In this example we want to find the biaxial strain in the (11-20) plane at which the volume per atom of EuZnCdP2 (P3m1) comes to 20.9 Å³, within 0.1 Å³. We answer this with calculations using PBEsol in VASP. Only -3, -1.5, 0, +1.5 and +3 % are available as settings for the runs, and any answer must be chosen from among them.

We begin with a first run at 0 %, which gives 20.5 Å³. With a value that is too low, we can use what physics tells us to pick the next setting. In this case stretching a crystal usually gives it more volume, which points toward +1.5 %, and that setting gives 20.9 Å³. This is close enough to 20.9 Å³ to count as a match, so no further runs are needed. In total we made two runs.